### Screening crystals of space group C2/m for a chosen band gap

The task is to find which of 10 crystals of space group C2/m has a band gap of 2.42 eV, within 0.10 eV. The band gap is calculated one candidate at a time with PBE in the unnamed plane-wave code. For each candidate, the mean atomic mass is already known, as listed below.

\begin{tabular}{lr}
\hline
candidate & mean atomic mass (u) \\
\hline
NaLiCO3 & 14.99 \\
KHf2TiO6 & 53.99 \\
Cd2Ni3Sn2 & 91.19 \\
Mn3CrTe4 & 90.90 \\
NiPt & 126.89 \\
RbKHo2S4 & 72.83 \\
K2MgMnF6 & 27.14 \\
TiZn2SnO6 & 39.33 \\
MnCr2AuO4 & 52.49 \\
Ti5SnAs6 & 67.30 \\
\hline
\end{tabular}

The choice is guided by earlier results for crystals of space group C2/m: in those, a higher mean atomic mass mostly came with a smaller band gap.

1. The first candidate is RbKHo2S4, and its band gap comes out at 0.41 eV.
2. Since the value falls short, the next candidate is K2MgMnF6, whose mean atomic mass of 27.14 u is lower. The result is 2.46 eV.

This is close enough to the target of 2.42 eV, so the search ends here, after two runs.